The aim of this series is to determine at which share of In replaced by Ga the maximum zone-centre vibration frequency of In2SbAs (P-4m2) reaches 220.4 cm⁻¹, within 2.0 cm⁻¹. Calculations with PET-MAD-S 1.6 in UPET are used to answer this. Runs are possible at 0, 25, 50, 75 and 100 % and at no other settings.

The initial run was made at 100 % and produced 245.1 cm⁻¹.

The first run used the setting at one end of the range, and its value came out too high. That leaves only the settings on one side, so 50 % is tried next. It gives 226.4 cm⁻¹.

A straight line through the last two runs reaches the target at about 34 %. The nearest available setting is 25 %, which gave 220.1 cm⁻¹.

This lies within the tolerance of the target, and the search is concluded after three runs.